The task here is to pick out, from 15 crystals that contain vanadium, one with a Fermi velocity of 2.2 ×10⁵ m/s to within 0.1 ×10⁵ m/s. The Fermi velocity is calculated one crystal after another, using rSCAN in VASP. Earlier calculations give the volume per atom of every candidate, listed below.

| candidate | structure | volume per atom (Å³) |
|---|---|---|
| TaV | P-3m1 | 16.18 |
| VCu | CsCl type | 12.62 |
| VMoC2 | P-3m1 | 9.89 |
| VRu | CsCl type | 13.32 |
| VO2F | P4/mmm | 12.44 |
| VAl3 | I4/mmm | 14.40 |
| VPtSi | half-Heusler | 16.19 |
| VWSb2 | P-6m2 | 19.38 |
| VN | rock salt | 8.60 |
| VN | P4/nmm | 8.64 |
| VN | NiAs type | 8.60 |
| V3Re | P4/mmm | 13.46 |
| VB2 | P6/mmm | 7.76 |
| HfVN2 | P-6m2 | 10.03 |
| VC | rock salt | 8.89 |

Among crystals that contain vanadium, a larger volume per atom has mostly gone with a lower Fermi velocity in earlier results, so the search uses that as a guide.

Candidate 1 is VN (P4/nmm), with a Fermi velocity of 4.8 ×10⁵ m/s. Too high. Going to a larger volume per atom, I picked VPtSi (16.19 Å³), which gives 1.8 ×10⁵ m/s. A straight line through the last two results puts the target at a volume per atom of about 15.18 Å³. Among the remaining candidates, VAl3 comes nearest, at 14.40 Å³. It gives 2.2 ×10⁵ m/s. This crystal fits the target of 2.2 ×10⁵ m/s. The search ends here.